Calculations with PBE in FLEUR locate the pressure that brings the minimum direct gap of Al2O3 (R-3c) to 6.275 eV, within 0.010 eV. All structures are those obtained by prior relaxation with PBEsol. The runs are restricted to 0, 1.5, 3, 4.5 and 6 GPa.

The search starts at 0 GPa, with 6.133 eV. The next run uses 1.5 GPa and gives 6.207 eV. It lies on the only remaining side, because the first run, at an extreme setting, was too low. By a straight line through the two latest runs, the target lies at about 2.9 GPa, so 3 GPa is next, giving 6.279 eV. The target of 6.275 eV is thus met within the tolerance.